**Finding the share of F replaced by Cl that gives LiF (rock salt) a chosen lattice parameter a**

For LiF (rock salt), the lattice parameter a should reach 4.179 Å, within 0.070 Å. The task is to find the share of F replaced by Cl at which this happens. Each run is a PBEsol calculation in SIESTA. We were limited to runs at 0, 25, 50, 75 and 100 %.

A first run is made at 50 %. It gives 4.680 Å. This value is too high. One run does not show which way to go. So a second run is made at 25 %. It gives 4.400 Å. I drew a straight line through the last two results. It meets the target at about 5 %. The nearest setting is 0 %, which gives 4.027 Å. No setting meets the target of 4.179 Å. It falls between the results for 0 % and 25 %, which are neighbours. Both results miss the tolerance. The best choice is 0 %, which gives 4.027 Å. Linear interpolation puts the target at about 10 %.